**Picking a crystal with a given mean nearest-neighbour distance from crystals that contain silicon**

The question here is which of 12 crystals that contain silicon has a mean nearest-neighbour distance of 2.42 Å, within 0.03 Å. We calculate the mean nearest-neighbour distance for one candidate at a time with LDA in CP2K 2026.2.

Here are the candidates with their known mean atomic mass:

| candidate | structure | mean atomic mass (u) |
|---|---|---|
| Ni3Cu3Si2 | Pmm2 | 52.9 |
| SiC7 | P-43m | 14.0 |
| Mg2TiSiO6 | R3 | 22.1 |
| SiGeSn2 | P2_1/m | 84.5 |
| Si5GeN8 | Cc | 23.2 |
| CoNiSi2P2 | R3m | 39.3 |
| Cd3Ni4Si3 | Pm | 65.6 |
| ScInSiGeO7 | P1 | 33.9 |
| Si7Ge | R3 | 33.7 |
| CdSiSb2 | P3m1 | 96.0 |
| TiNiSi4 | R-3m | 36.5 |
| ZrSi | NiAs type | 59.7 |

The choice is guided by a trend seen in earlier results for crystals that contain silicon: the ones with a higher mean atomic mass mostly have a larger mean nearest-neighbour distance.

First up is TiNiSi4, with a mean nearest-neighbour distance of 2.33 Å. Too low, so the next candidate should have a higher mean atomic mass. We take CoNiSi2P2 (39.3 u) and get 2.28 Å. The result for CoNiSi2P2 went the wrong way, so the mean atomic mass alone does not decide it. We continue with the search. Since that falls short, we go for a higher mean atomic mass. Ni3Cu3Si2, with a mean atomic mass of 52.9 u, gives 2.43 Å. This crystal meets the target of 2.42 Å within the tolerance, and the search ends.